**The pressure at which TiAl (P4/mmm) attains a prescribed maximum zone-centre phonon frequency without LO shift**

The question is at which pressure the maximum zone-centre phonon frequency without LO shift of TiAl (P4/mmm) reaches 320.26 cm⁻¹, within 2.00 cm⁻¹. It is answered by calculations with PBEsol in VASP. At settings other than 0, 2, 4, 6 and 8 GPa, no runs could be done.

The search begins at 6 GPa, where the result is 338.62 cm⁻¹. The result exceeds the target, and one run alone does not show which way the setting should change. A second run at 2 GPa gives 318.93 cm⁻¹.

Since this value satisfies the tolerance, the search terminates after two runs. The interpolated setting for exactly 320.26 cm⁻¹ is about 2.27 GPa.